# Finding a crystal with a set band gap among crystals of space group P6_3/mmc that contain oxygen

Which of these 8 crystals of space group P6_3/mmc that contain oxygen has a band gap of 3.656 eV, within 0.100 eV? To answer that, the candidates were calculated one at a time with PBEsol in FLEUR. For the crystal structures, a relaxation with another method, r2SCAN, was done first.

The mean atomic mass of every candidate was known beforehand. Here it is:

| candidate | mean atomic mass (u) |
|---|---|
| CuScO2 | 35.1 |
| BaO | 76.7 |
| ScAlO3 | 24.0 |
| Zn4AlInO7 | 39.6 |
| CdO | 64.2 |
| ScGaO3 | 32.5 |
| AlInO3 | 38.0 |
| Zn2AlInO5 | 39.2 |

For crystals of space group P6_3/mmc that contain oxygen, earlier results suggest a trend: the mean atomic mass and the band gap tend to move in opposite directions, so those with a higher mean atomic mass mostly have a smaller band gap. This guides which one to pick. The first candidate is Zn4AlInO7, and its band gap comes out at 1.242 eV. That is too low, so the next candidate should have a lower mean atomic mass: ScAlO3, with a mean atomic mass of 24.0 u. It gives 3.971 eV. Too high, so the next choice is a crystal whose mean atomic mass is higher. That is CuScO2, at 35.1 u, and it comes out at 2.319 eV. A straight line through the last two results puts the target at a mean atomic mass of about 26.1 u. Of the crystals left, ScGaO3 comes nearest (32.5 u), and it gives 2.857 eV. So the search ends here with no hit. It is worth seeing how that conclusion is reached. The results and the guiding rule together say the wanted crystal should have a mean atomic mass between 24.0 u and 32.5 u, and when I checked the candidates we had not run yet, none of them fell between those values. The closest result was ScAlO3's, at 3.971 eV.